## Tuning the density of Fe3Ni (Fm-3m) by pressure

Search over pressure for Fe3Ni (Fm-3m). Target density: 8.60 g/cm³ within 0.03 g/cm³. Each run is an EAM calculation in LAMMPS. The choice is limited to 0, 3, 6, 9 and 12 GPa. Runs at other settings are not possible.

At 0 GPa, the first calculation gives 8.04 g/cm³. The value so far is too low. It is known that pressure raises the density. So the next setting is 3 GPa. It gives 8.19 g/cm³. The last two points on a straight line give about 11.2 GPa for the target. The run goes to 12 GPa, the nearest option, and gives 8.62 g/cm³. This is close enough. The search is complete after three runs.